Sought: the biaxial strain in the (0001) plane that brings the volume per atom of Sc3Ga2InN6 (P3m1) to 10.420 Å³, within 0.040 Å³. Each run uses PET-OMat-S+D3(BJ) in UPET 0.3.1. The choice is limited to -3.6, -2.4, -1.2 and 0 %, since calculations are possible at these settings and at no others.

The first run, at 0 %, gives 10.917 Å³. It is known that stretching a crystal usually gives it more volume. Because the current value is too high, the next run used −1.2 % and obtained 10.722 Å³. By a straight line through the last two runs, the target lies at about −3.1 %. Taking the nearest setting, −3.6 %, the result is 10.333 Å³. Since the target falls between the results at −3.6 % and −1.2 %, the next run is at −2.4 %, between them. It gives 10.527 Å³. No setting reaches the target. The neighbouring settings −3.6 % and −2.4 % bracket 10.420 Å³, but neither result is within the tolerance. The closer one is −3.6 %, at 10.333 Å³, and a straight line between the two results would reach the target at about −3.1 %.